### Which pressure brings SiGe (Pmma) to the wanted mean nearest-neighbour distance?

At which pressure does the mean nearest-neighbour distance of SiGe (Pmma) come to 2.403 Å, within 0.003 Å? We run PBEsol calculations in CP2K 2026.2 to find out. We restrict the search to 0, 1.5, 3 and 6 GPa, since the setup allows runs at these settings only.

At 3 GPa, the first calculation yields 2.373 Å. The current value is too low, and pressure usually brings the atoms closer together. The next run therefore uses 1.5 GPa and returns 2.386 Å.

By a linear estimate, the target lies at about −0.5 GPa. The run at 0 GPa, the nearest available setting, gives 2.401 Å. This lies within the tolerance, and the search closes after three runs.

For reference, the table below gives each run described so far, in the order of execution.

```
pressure (GPa),mean nearest-neighbour distance (Å)
3,2.373
1.5,2.386
0,2.401
```